### Search over isotropic strain for a chosen volume per atom of GaN (zinc blende)

The volume per atom of GaN (zinc blende) was to be brought to 10.57 Å³, within 0.05 Å³, by choosing the isotropic strain. Each run used PBEsol in the unnamed code. Runs were possible only at -3, -2.5, -1.5 and 0 %.

A first calculation at 0 % returned 11.38 Å³. It is known that a stretched lattice has more volume per atom. Because the current value was too high, -1.5 % was chosen next. It gave 10.87 Å³. A straight line through the two latest runs gave about -2.38 % for the target, so the next run was at -2.5 %, the closest available. It gave 10.54 Å³. This was within the tolerance, and the search for 10.57 Å³ ended after three runs.

The table below records every run from this study in the order it was carried out.

| strain (%) | volume per atom (Å³) |
|---|---|
| 0 | 11.38 |
| -1.5 | 10.87 |
| -2.5 | 10.54 |